AlN (rock salt): reaching a target mean nearest-neighbour distance by varying the strain along [110] under uniaxial stress

This entry searches for the strain along [110] under uniaxial stress at which AlN (rock salt) has a mean nearest-neighbour distance of 2.0119 Å, within 0.0020 Å. All runs use PBEsol in Quantum ESPRESSO 7.5. Runs are available only at -3, -2, -1 and 0 %.

The search starts at 0 %. The result is 2.0245 Å. So far the value is too high. The search moves to -2 % because stretching a crystal usually moves its atoms apart. Result: 2.0023 Å.

A straight line through the two latest runs meets the target at about -1.1 %. At -1 %, the nearest setting, the run gives 2.0133 Å. This is within the tolerance. The search ends.